This search seeks the pressure at which the mean nearest-neighbour distance of MgSnN2 (P3m1) equals 2.029 Å within 0.003 Å, computed with MACE-MPA-0 in MACE. The accessible settings are restricted to 0, 4, 8, 12 and 16 GPa.

We begin at 8 GPa and obtain 2.035 Å.

The value is too high. Since pressure usually brings the atoms closer together, the next setting is 12 GPa, which gives 2.021 Å.

Settings 8 GPa and 12 GPa are neighbours whose results enclose the target of 2.029 Å. Neither is within tolerance, so no setting qualifies. The closest result, 2.035 Å, comes from 8 GPa. A linear estimate places the target at about 9.7 GPa.